Goal: find, among 11 crystals that contain gallium, a crystal whose band gap is within 0.100 eV of 2.668 eV. The band gap of each candidate is calculated separately with r2SCAN in VASP. The structures had been relaxed with PBE before these calculations.

The following table gives the known mean atomic mass of every candidate.

| candidate | structure | mean atomic mass (u) |
|---|---|---|
| Ga3CoN | R3m | 56.4 |
| AlGaInN3 | Cm | 42.3 |
| Al3Ga2SbAs4 | R3m | 64.2 |
| GaInSbP | P3m1 | 84.3 |
| AlGa2AuP4 | Pm | 60.9 |
| Ga2InBiO6 | R3 | 55.9 |
| NbGaO4 | Cmmm | 37.8 |
| ScAlGa4N6 | P3m1 | 36.2 |
| AlGaO3 | R32 | 28.9 |
| GaMo6Bi | Pm-3 | 106.8 |
| AlGa4P5 | Imm2 | 46.1 |

Earlier results for crystals that contain gallium show that those with a higher mean atomic mass mostly have a smaller band gap. This guides the choice of candidates. Candidate 1, NbGaO4, yields 1.978 eV. The result falls short of the target. Moving to a lower mean atomic mass, we take AlGaO3 (28.9 u), which gives 4.479 eV. Joining the last two results by a straight line gives a mean atomic mass of roughly 35.3 u. Among those left, ScAlGa4N6 is nearest at 36.2 u. It yields 2.606 eV. This is the crystal the search was looking for.